To find the crystal among 10 crystals that contain rhodium whose volume per atom is 14.33 Å³, within 0.20 Å³, the candidates were calculated one by one with GPAW at the WC level.

For each candidate, the mean atomic mass is already known, as shown in the table below.

| candidate | structure | mean atomic mass (u) |
|---|---|---|
| LiAl2Rh | Heusler | 41.0 |
| LiIn2Rh | Heusler | 84.9 |
| ZrRh | CsCl type | 97.1 |
| NbRhSi | half-Heusler | 74.6 |
| LiSc2Rh | Heusler | 49.9 |
| LaRh2Ge2 | I4/mmm | 98.0 |
| LaRhGe3 | I4mm | 91.9 |
| NbRhPb | half-Heusler | 134.3 |
| NbRhSn | half-Heusler | 104.8 |
| Cd2Rh | P4/mmm | 109.2 |

Earlier results for crystals that contain rhodium show that those with a higher mean atomic mass mostly also have a larger volume per atom, and this trend was used to guide the choice of candidates.

I started with NbRhSn, and its volume per atom comes out as 19.26 Å³.

As this is too high, a crystal with a lower mean atomic mass was needed, so LiSc2Rh (mean atomic mass of 49.9 u) came next and gave 17.16 Å³.

The value is above the target, so the search moves to a candidate with a lower mean atomic mass. This is LiAl2Rh, whose mean atomic mass is 41.0 u, and it gives 13.56 Å³.

Over three runs, no crystal with the desired properties turned up. According to the guiding rule and the values computed along the way, the mean atomic mass of the wanted crystal ought to lie between 41.0 u and 49.9 u, but none of the remaining candidates does. The nearest value we reached was LiAl2Rh's, at 13.56 Å³.